### Solution: tuning the minimum direct gap of Li8HfO6 (R-3) through the biaxial strain in the (0001) plane

Here I determine the biaxial strain in the (0001) plane at which Li8HfO6 (R-3) reaches a minimum direct gap of 7.55 eV, within 0.02 eV, by calculation with HSE06@PBE in GPAW 26.7.0. Before these calculations, I relaxed the crystal structures with PBEsol. Only the following settings can be computed: -0.8, 0, +0.8 and +1.6 %.

At +0.8 % I obtain 7.31 eV. The value is below the target. To learn which direction raises it, I run a second point at 0 % and get 7.43 eV. The straight line through the last two runs crosses the target at about -0.80 %. I therefore calculate at -0.8 %, the nearest setting, which yields 7.55 eV. The result lies within the tolerance, and I end the search.